For Ge2Sn2Te3Se (Cm), we look for the strain along [001] under uniaxial stress at which the effective hole mass comes to 0.40 mₑ, allowing a deviation of 0.01 mₑ. Each run uses revPBE in SIESTA. Calculations are available only at the following settings: -3, -2, -1 and 0 %.

Starting at -2 %, the calculation yields 0.36 mₑ. Because the result is too low and one run gives no direction, we add a run at -3 %, which yields 0.31 mₑ. Fitting a straight line to the last two results puts the target at roughly -1.2 %. Running at -1 %, the nearest setting, gives 0.39 mₑ. We have reached the target of 0.40 mₑ within the tolerance, so we stop.